# Setting the strain along [010] under uniaxial stress to hit a target uniaxial stress for FeNiO2 (C2/m)

The question was which strain along [010] under uniaxial stress brings the uniaxial stress of FeNiO2 (C2/m) to 0.590 GPa, give or take 0.100 GPa. I answered it with PBEsol runs in VASP 6.6.1. The calculations can only be done at -1, -0.5, +0.5 and +1 %, so those are the values to pick from.

The first run, at -1 %, gave -1.285 GPa. The value is too low. From physics, more stretching needs more tensile stress. So the next run uses -0.5 %. The result is -0.620 GPa.

From the last two runs, a linear estimate gives roughly +0.41 %. So I ran +0.5 %, the nearest setting. That gave 0.642 GPa. This lies within the tolerance of the target. The search took three runs.